Candidates: 10 crystals with the half-Heusler structure. Target: a maximum atomic spin moment of 1.53 μB, within 0.10 μB. Method LDA, code GPAW, one candidate per run. Candidates and their mean nearest-neighbour distance, from prior calculations:

```
candidate  mean nearest-neighbour distance (Å)
MnPtSb                                  2.6329
MnNiSb                                  2.4874
AlCoPt                                  2.4682
AlCoRu                                  2.4259
CoMoSi                                  2.3618
MnCoSb                                  2.4494
MnPdSb                                  2.6201
TiFeSb                                  2.5102
AlCoCu                                  2.3428
VNiSi                                   2.3274
```

In earlier results for crystals with the half-Heusler structure, the maximum atomic spin moment is mostly larger when the mean nearest-neighbour distance is larger. This is used to choose the next candidate.

The first candidate is MnNiSb, with a calculated maximum atomic spin moment of 3.41 μB. This is too high, so the next candidate has a smaller mean nearest-neighbour distance: CoMoSi, with 2.3618 Å. It gives 0.00 μB. A linear estimate from the last two results gives a mean nearest-neighbour distance of about 2.4182 Å. The closest remaining candidate is AlCoRu (2.4259 Å), which yields 1.44 μB. The target of 1.53 μB is met by AlCoRu, at 1.44 μB, after three runs.